# Screening crystals that contain hafnium for a chosen value of product of resistivity and mean free path

The question is which of 10 crystals that contain hafnium reaches a product of resistivity and mean free path of 19.366 ×10⁻¹⁶ Ω m² within 0.400 ×10⁻¹⁶ Ω m². Each candidate gets its own PBEsol calculation in VASP.

For reference, here is the volume per atom of every candidate from earlier calculations.

| candidate | structure | volume per atom (Å³) |
|---|---|---|
| HfTiCO | P4/mmm | 10.70 |
| HfTi | P-6m2 | 19.17 |
| HfZn3 | Fm-3m | 15.45 |
| ZrHfCN | P3m1 | 12.05 |
| Hf3C2N | Immm | 11.93 |
| HfTi2C2N | P-3m1 | 10.48 |
| ZrHfC2 | R-3m | 12.47 |
| YHf3 | Imm2 | 23.19 |
| HfNbSi | Ima2 | 16.95 |
| Hf2TiCN2 | I4/mmm | 11.00 |

I rely on a trend seen in earlier results for crystals that contain hafnium: those with a larger volume per atom mostly have a larger product of resistivity and mean free path.

Starting with HfZn3, I obtain a product of resistivity and mean free path of 17.661 ×10⁻¹⁶ Ω m². The result is too low. Next is HfNbSi, whose volume per atom is larger at 16.95 Å³, and it gives 14.089 ×10⁻¹⁶ Ω m². HfNbSi did not behave as the rule of thumb predicts and moved the value away from the target. I conclude that the volume per atom is not everything and continue. To bring the value up I go to a larger volume per atom: HfTi at 19.17 Å³ gives 16.068 ×10⁻¹⁶ Ω m². Going by a straight line through the last two results, the target lies near a volume per atom of 22.87 Å³. The closest remaining candidate is YHf3, at 23.19 Å³, which gives 19.537 ×10⁻¹⁶ Ω m². This crystal meets the target within the tolerance, and I stopped after four runs.